I wanted to find the strain along [100] under uniaxial stress at which the transverse strain of Ta2O5 (Cmmm) reaches -0.9 %, within 0.1 %, using PET-OMAD-S calculations in UPET. Only the settings -3, -1.5, +1.5 and +3 % are open to me for calculations.

I began with a run at -3 %, which gave 0.9 %.
The last value was too high. Because a crystal that is stretched in one direction usually shrinks across it, I chose +1.5 % for the next run, and it gave -0.4 %.
A straight line through the last two runs reaches the target at about +3.2 %. The nearest available setting is +3 %, which gave -0.8 %.
The result lies within the tolerance of the target, so no further runs are needed.